Among 12 films that contain iron, we look for one with a net spin moment per atom of 1.57 μB within 0.06 μB, calculating the net spin moment per atom with PBEsol in GPAW 26.7.0 for one candidate at a time.

The table below collects the density of states near the Fermi level of every candidate from earlier calculations.

```
candidate          crystal structure                    film  DOS within 0.2 eV of the Fermi level (states/eV per atom)
FeAg(111)                          –  9 Å, Fe at the surface                                                       1.34
Nb2CrFe(110)                  P4/mmm                   8.6 Å                                                       0.90
FeNi5(110)                      Pmmm                   6.0 Å                                                       1.41
Fe4Co(110)                      I4/m                   4.4 Å                                                       1.13
FeCoB2(010)                   Pmc2_1                   3.9 Å                                                       0.93
Fe2Ni3(100)                     C2/m                   3.6 Å                                                       1.17
Fe3Ni5Pd2B10(010)                  –  7 Å, Pd at the surface                                                       0.44
FeMo(010)                       Cmme                   4.2 Å                                                       1.11
CaMnFeAs2(100)                 I-4m2                   5.7 Å                                                       0.72
MnFeNi2(110)                    Pmmm                   6.0 Å                                                       1.23
CaFe2AsP(100)                   I4mm                   7.7 Å                                                       0.83
Fe3Co2Ni5(110)                     –  9 Å, Co at the surface                                                       0.99
```

The choice follows a trend from earlier results for films that contain iron: where the density of states near the Fermi level is higher, the net spin moment per atom is mostly larger as well.

We calculate Nb2CrFe(110) first and obtain 0.34 μB. Since the result is too low, the next candidate has a higher density of states near the Fermi level. We choose FeAg(111) (1.34 states/eV per atom) and obtain 1.52 μB. The result matches the target within the tolerance, which identifies this crystal as the one sought.